**Setting the mean nearest-neighbour distance of Hf3CN2 (P2_1/m) by adjusting the biaxial strain in the (001) plane**

This page records a search for the biaxial strain in the (001) plane at which the mean nearest-neighbour distance of Hf3CN2 (P2_1/m) comes to 2.2457 Å, with a tolerance of 0.0020 Å. All runs use r2SCAN in VASP. The runs are restricted to -2, -1, 0, +1 and +2 %. No other settings can be used.

A first calculation at +1 % yields 2.2617 Å.

As stretching a crystal usually moves its atoms apart, and the result so far is too high, -1 % is tried next. It yields 2.2445 Å. This meets the target of 2.2457 Å within the tolerance, so no further runs are needed.